The question is which of 14 crystals that contain carbon has a volume per atom of 9.9 Å³, within 0.3 Å³. It is answered by calculating the volume per atom of the candidates one by one, with HSE06+D3(BJ) in the unnamed plane-wave code. Before the search is started, the mean atomic mass is known for every candidate, as shown below.

| candidate | structure | mean atomic mass (u) |
|---|---|---|
| H3C4S | P2_1/c | 10.4 |
| ZnH10C10N2F4 | P2_1/c | 11.1 |
| SeCO | R3m | 35.7 |
| PH2C8SF3 | P-1 | 14.5 |
| C4S3N5 | P-1 | 17.9 |
| H3C8NOF2 | P2_1/c | 11.1 |
| TeH4C9N2 | C2/m | 16.7 |
| H3C8N2O2 | P2_1 | 10.6 |
| C8NCl4 | P-1 | 19.4 |
| H5C9Cl | P-1 | 9.9 |
| H2SeC6S2I2 | P-1 | 36.2 |
| H4C9N2O | C2/m | 9.8 |
| AgCSN | P2_1/m | 41.5 |
| H3Se2C4NO | P-1 | 21.7 |

For crystals that contain carbon, the mean atomic mass and the volume per atom have mostly risen together in earlier results: a higher mean atomic mass went with a larger volume per atom. The next candidate is chosen on this basis.

1. To begin with, the volume per atom of TeH4C9N2 is calculated. It is 10.8 Å³.
2. This result is too high, so a crystal with a lower mean atomic mass is chosen next: PH2C8SF3, whose mean atomic mass is 14.5 u. It gives 12.5 Å³.
3. For PH2C8SF3, the result moved away from the target rather than towards it. It can be seen that mean atomic mass is not the only thing that matters. The search is therefore carried on. A lower mean atomic mass should bring the value down, so H4C9N2O is chosen, with 9.8 u. Its result is 9.8 Å³.

With this crystal the target is reached, so no further candidates need to be calculated.